Finding the strain along [111] under uniaxial stress that gives YPtBi (half-Heusler) a chosen density

In this example, the question is at which strain along [111] under uniaxial stress the density of YPtBi (half-Heusler) reaches 10.58 g/cm³, within 0.01 g/cm³. To answer it, we run calculations with PBE in VASP 6.6.1. In this tutorial, the only settings we can run are -2, -1, 0, +1 and +2 %.

Starting at 0 %, the result is 10.67 g/cm³. So far the value is too high. Since stretching a crystal usually lowers its density, the next setting should lie on the side this points to, so we try +1 %. It gives 10.63 g/cm³. From the last two runs, a linear estimate puts the target at roughly +2.3 %. We take +2 %, the nearest available setting, and obtain 10.58 g/cm³. We are now within the tolerance, which ends the search after three runs.